**Search among crystals of space group Pa-3 for a given formation energy**

Among 16 crystals of space group Pa-3, the workflow seeks one with a formation energy within 0.0600 eV/atom of -0.3212 eV/atom, calculating the formation energy with PBE in VASP 6.6.1 for one candidate at a time.

From earlier calculations, the candidates have the following values of volume per atom:

```
candidate  volume per atom (Å³)
IrO2                      9.995
GaP                      19.182
TiO2                      9.798
CoSb2                    20.479
SnTe2O6                  17.974
PtBi2                    26.577
PdS2                     17.583
CoSe2                    16.656
AgAs2                    21.194
GaHO2                     7.768
BaSb2                    47.241
SnS2                     21.754
PdTe2                    24.904
PtP2                     15.832
CuS2                     16.441
SnO2                     11.549
```

For crystals of space group Pa-3, the formation energy is mostly higher where the volume per atom is larger, according to earlier results. The next candidate is chosen on this basis.

1. SnTe2O6 comes first and gives -1.2278 eV/atom.
2. To raise the result, PdTe2 is tried, with a larger volume per atom of 24.904 Å³. It gives -0.2884 eV/atom.

This is the crystal being looked for. The search ends after two runs.